We have 16 crystals with the Heusler structure and want the one with an elastic constant C12 of 165 GPa, allowing 5 GPa. The elastic constant C12 is calculated with PET-MAD-S 1.6 in UPET 0.3.1 for one candidate at a time.

Earlier calculations give the volume per atom of each candidate, listed in the table below.

```
candidate  volume per atom (Å³)
Zr2ZnPd                   18.47
InCuAu2                   16.94
LiIn2Pt                   17.49
AlRu2W                    14.21
LaCdHg2                   24.76
LiAg2Sn                   18.09
TiTaNb2                   17.90
CuPt2Pb                   16.53
IrWGe2                    14.53
TiNbRu2                   15.36
RuWMo2                    15.28
LiGaAg2                   15.65
LiHg2Bi                   24.87
RuWGe2                    14.34
PaInRu2                   18.06
AgRu2W                    14.69
```

We pick candidates with one trend in mind. In earlier results for crystals with the Heusler structure, a larger volume per atom mostly came with a lower elastic constant C12.

We start with PaInRu2. Its elastic constant C12 is 134 GPa. The value is too low, so we choose CuPt2Pb, which has a smaller volume per atom of 16.53 Å³. The calculation gives 161 GPa. That is close enough to the target of 165 GPa, so the search ends with this crystal after two runs.